The question is which share of F replaced by Cl brings the maximum zone-centre vibration frequency of SrF2 (fluorite) to 304.2 cm⁻¹, within 7.0 cm⁻¹. It is answered by PET-OMAD-S calculations carried out with UPET. Runs are available at 0, 25, 87.5 and 100 % and at no intermediate or further settings.

The first calculation is done at 87.5 % and gives 215.2 cm⁻¹. This is too low. Since one run does not show which direction to go, a second run is made at 0 %. It gives 347.2 cm⁻¹.

The straight line through the two most recent results crosses the target at about 29 %. At 25 %, the nearest setting available, the result is 303.5 cm⁻¹. The result is within the tolerance, which ends the search. In total, three runs were needed.